**Finding the biaxial strain in the (10-10) plane at which CoRh (WC type) reaches a target mean nearest-neighbour distance**

At which biaxial strain in the (10-10) plane does the mean nearest-neighbour distance of CoRh (WC type) reach 2.59 Å, within 0.01 Å? Calculations with SevenNet-l3i5 in SevenNet 0.13.0 answer this. Calculations can be done at -2.4, -1.2, 0, +1.2 and +2.4 % and at no other setting.

The first value, obtained at 0 %, is 2.57 Å. It is known that stretching a crystal usually moves its atoms apart. With the current value too low, the search continues at +2.4 %, which yields 2.61 Å. A straight line through the last two runs reaches the target at about +1.2 %. The nearest setting available is +1.2 %, which gives 2.59 Å. This agrees with 2.59 Å to within the tolerance, and the search is complete.

For reference, the runs are listed below in the sequence in which they were performed.

```json
[
  {"strain (%)": 0, "mean nearest-neighbour distance (Å)": 2.57},
  {"strain (%)": 2.4, "mean nearest-neighbour distance (Å)": 2.61},
  {"strain (%)": 1.2, "mean nearest-neighbour distance (Å)": 2.59}
]
```